Problem: for PbZrO3 (Amm2), which pressure brings the lattice parameter b to 5.8074 Å within 0.0030 Å? Each trial is a PBEsol calculation in Quantum ESPRESSO 7.5. The available settings are limited to 0, 1.5, 3 and 6 GPa.

At 0 GPa, the first run gives 5.8611 Å. So far the result is too high, and pressure usually shortens the lattice parameters. This points to 1.5 GPa, which gives 5.8463 Å. The last two runs, joined by a straight line, meet the target at about 5.4 GPa. At 6 GPa, the nearest setting, the result is 5.8069 Å. This matches 5.8074 Å within the tolerance, which ends the search.